At which biaxial strain in the (0001) plane does the density of NaRhO2 (R-3m) reach 5.74 g/cm³, within 0.01 g/cm³? Calculations with PBE in SIESTA answer this. For this question the available settings are -0.75, 0, +0.75 and +1.5 %. No other values can be computed.

Starting at 0 %, the calculation gives 5.84 g/cm³. Here the value is too high, and stretching a crystal usually lowers its density. This points to +0.75 % as the next setting, which yields 5.79 g/cm³.

A linear estimate from the last two results places the target near +1.50 %, so the next run is at +1.5 %, the closest setting. It gives 5.74 g/cm³. Since this falls within the tolerance, the search is complete after three runs.